Question: at which biaxial strain in the (0001) plane does the band gap of W4Te5Se3 (P3m1) reach 0.676 eV, within 0.010 eV? Calculations with PBE in CP2K answer it. Structures: relaxed first with rev-vdW-DF2, a separate method. The set of possible settings is fixed. It consists of -0.8, 0, +0.8 and +1.6 %.

First run: 0 %, giving 0.649 eV.

The result is below the target. To find the direction, a second run is made at +1.6 %. Result: 0.481 eV.

Reverse the direction. The run at -0.8 % gives 0.681 eV.

That meets the tolerance, and the search stops after three runs.

By interpolation, the value would be exactly 0.676 eV at about -0.675 %.